## Finding a target band gap among crystals that contain hafnium

We search among 11 crystals that contain hafnium for one with a band gap of 0.250 eV within 0.050 eV, computing one candidate after the other with r2SCAN+rVV10 in VASP 6.6.1. A relaxation with r2SCAN+D3(BJ) provides the crystal structures used here. We start from the known mean atomic mass of all candidates:

```
candidate          mean atomic mass (u)
HfSn2Se2S4 (C2/m)                    78
Hf2Sn2Se5S3 (Cm)                     90
Hf2SnSe4S2 (Cm)                      95
ZrHfS4 (P-1)                         66
Zr2HfS6 (P-31m)                      61
Hf3TeSe5 (P3m1)                     118
HfTiSn2Se3S5 (Pm)                    72
HfPt2TeSe2S3 (Cm)                   106
ZrHf3Se8 (C2/m)                     105
Hf2TiSe6 (C2/m)                      98
HfTiSe2S2 (Pm)                       75
```

For crystals that contain hafnium, earlier results link a higher mean atomic mass mostly to a smaller band gap. We pick candidates with this in mind. The search begins with Zr2HfS6 and obtains 1.200 eV. The value lies above the target, so the next candidate has a higher mean atomic mass: Hf2TiSe6 at 98 u, giving 0.216 eV. With this the target 0.250 eV is reached, and this crystal is our answer. The search uses two runs.